## Locating the share of Ga replaced by Al at which Ga4Sb3P (P-43m) attains a prescribed mean nearest-neighbour distance

We ask what share of Ga replaced by Al brings the mean nearest-neighbour distance of Ga4Sb3P (P-43m) to 2.515 Å, allowing a deviation of 0.001 Å. The answer is sought through calculations with PBEsol in the unnamed plane-wave code. The search is confined to the settings 0, 25, 50, 75 and 100 %, since these are the only ones at which a run can be made.

We begin at 0 %, where the calculation gives 2.502 Å. The search began at an end of the available settings, where the result proved too low. With every remaining option on the opposite side, the natural next step was 25 %, and it produced 2.503 Å. The direction was right but the step too small, so the next run is made further on, at 75 %, and gives 2.508 Å. The last step went the right way but not far enough, so the next run goes further, to 100 %. It gives 2.515 Å. The result falls within the tolerance of the target, and the search is complete after four runs.